### Finding a crystal with a chosen maximum zone-centre phonon frequency without LO shift among crystals that contain silicon

We have 8 crystals that contain silicon. We want one with a maximum zone-centre phonon frequency without LO shift of 365.15 cm⁻¹, give or take 20.00 cm⁻¹. Each candidate is calculated in turn with MACE-MPA-0 in MACE. The volume per atom of every candidate is known from earlier calculations. Here they are.

| candidate | structure | volume per atom (Å³) |
|---|---|---|
| NaCdAgSiS4 | I-4 | 24.0 |
| InAgSi2O6 | I-42m | 9.6 |
| TiWSi2Ge2 | P4mm | 14.6 |
| VMoSiC | P3m1 | 12.0 |
| Mg4SiGeO8 | I-4 | 12.2 |
| Ti3Co3Si2Sn | P-62m | 14.2 |
| W2Mo2Si5Ge3 | Pm | 14.2 |
| CaSiGe2S5 | Cm | 22.0 |

We know something from earlier results. In crystals that contain silicon, the maximum zone-centre phonon frequency without LO shift is mostly lower when the volume per atom is larger. The search uses this.

Starting with InAgSi2O6, we obtain 779.31 cm⁻¹. The last result is too high. So the next candidate has a larger volume per atom: CaSiGe2S5, at 22.0 Å³. It gives 353.54 cm⁻¹. This crystal is the one sought. The search took two runs.